At which pressure does the change in volume per atom of AlN (wurtzite) reach -2.219 %, within 0.300 %? We answer this with PET-OMAD-S calculations in UPET. Runs can be performed at 5, 10, 15 and 20 GPa, but not at any intermediate setting.

We start at 10 GPa, which gives -4.543 %.

That is below the target. A second run, at 15 GPa, gives -6.458 % and shows the direction.

Fitting a straight line to the last two runs gives about 3.9 GPa. Running at 5 GPa, the nearest setting, yields -2.429 %.

This is within the tolerance, so the search ends here after three runs.